### Adjusting the biaxial strain in the (001) plane to reach a set maximum atomic spin moment in MnFe4Co3 (Cmm2)

The biaxial strain in the (001) plane at which the maximum atomic spin moment of MnFe4Co3 (Cmm2) attains 2.557 μB, within 0.004 μB, was located by means of PBE calculations in VASP. Runs are available at -1.5, -0.75, 0, +0.75 and +1.5 % and at no other settings.

The search started at 0 %, where the value obtained was 2.589 μB.

As this exceeds the target and the direction of change was not yet known, we performed a further calculation at −1.5 %, which yielded 2.547 μB.

The target is enclosed by the results at −1.5 % and 0 %. The intermediate setting −0.75 % was therefore calculated and returned 2.568 μB.

Although the target of 2.557 μB is bracketed by the results for −1.5 % and −0.75 %, two neighbouring settings, neither lies within the tolerance, so the search stops without a match. The closest result is 2.547 μB, obtained with −1.5 %. Interpolating linearly, the target would be reached at roughly −1.14 %.

For reference, the runs described above are summarised below in chronological order.

| strain (%) | max. spin moment of an atom (μB) |
|---|---|
| 0 | 2.589 |
| −1.5 | 2.547 |
| −0.75 | 2.568 |